Finding the share of Ca replaced by Mg at which CaO (rock salt) reaches the wanted lattice parameter a

The question here is at which share of Ca replaced by Mg the lattice parameter a of CaO (rock salt) reaches 4.2809 Å, within 0.0400 Å. I answered it with PBEsol calculations in VASP. I should say that runs are possible at 0, 25, 50, 75 and 100 % and at nothing in between.

The first run, at 0 %, gave 4.7662 Å. Next comes 50 %, with a result of 4.5411 Å. The reason for this choice is that the first run, at an end of the available settings, gave a value that was too high, which leaves only one side open. The direction was right, but the step was too small. The next run, at 75 %, gave 4.3947 Å. Drawing a straight line through the last two results puts the target at roughly 94 %. The closest setting I could use was 100 %, and it gave 4.2097 Å. So no available setting works here. The results for the neighbouring settings 75 % and 100 % bracket 4.2809 Å, but both miss the tolerance. 100 % is the closer one, giving 4.2097 Å. If we join the two results with a straight line, it reaches 4.2809 Å at about 90 %.